# Finding the thickness of a film with (110) faces that gives HfC (zinc blende) a chosen mean nearest-neighbour distance

The task is to find the thickness of a film with (110) faces at which HfC (zinc blende) has a mean nearest-neighbour distance of 2.0922 Å, to within 0.0040 Å. The calculations use PBEsol in VASP. Only the following settings are available for runs: 3.5, 7.1, 10.6 and 14.1 Å.

At 10.6 Å, the starting point, the result is 2.1150 Å.

The first value lies above the target. To learn which way to move, we add a run at 7.1 Å, giving 2.0943 Å.

This result is close enough to the target of 2.0922 Å, and we stop here after two runs.